We ask at which share of Hf replaced by Ti the lattice parameter a of ZrHf3O8 (I-42m) reaches 4.95 Å, within 0.01 Å. PBEsol+U calculations in the unnamed code answer this. Calculations are available only at 0, 33.3, 66.7 and 100 %.

The first run, at 0 %, gives 5.05 Å.

The search began at an end of the available settings. That result exceeds the target. The next candidate is 66.7 %, on the only side left. It yields 4.95 Å.

With 4.95 Å at 66.7 %, the target of 4.95 Å is met after two runs.